Using Quantum ESPRESSO 7.5 and vdW-DF3-opt1, the lattice parameter a is calculated for candidates from a set of 10 crystals of space group I-4, one at a time, until a value within 0.0500 Å of 5.9529 Å is found.

Each candidate is listed with its mean atomic mass, which does not need to be calculated.

```
candidate    mean atomic mass (u)
CdCuAgSiSe4                 78.47
MgAg2GeSe4                  78.57
Cu2ZnSnSe4                  78.38
InCdAgSiSe4                 84.88
CdAgAuSiSe4                 95.15
LiAgB2Te4                   80.85
Ag2AsPN4                    47.21
LiAgB2Se4                   56.54
LiAgB2S4                    33.08
LiAgB2O4                    25.05
```

Earlier results for crystals of space group I-4 show that those with a higher mean atomic mass mostly have a larger lattice parameter a. This guides the choice of candidates.

The first candidate is InCdAgSiSe4. Its lattice parameter a is 6.1024 Å. Above target. Selecting a lower mean atomic mass: CdCuAgSiSe4, mean atomic mass 78.47 u, result 5.8154 Å. Joining the last two results by a straight line gives a mean atomic mass of about 81.54 u for the target. The closest candidate left is LiAgB2Te4, at 80.85 u, which yields 6.0604 Å. The value is too high. MgAg2GeSe4, with its lower mean atomic mass of 78.57 u, is calculated next and yields 5.9459 Å. The result agrees with the target of 5.9529 Å within the tolerance. This crystal is therefore the one sought, found after four runs.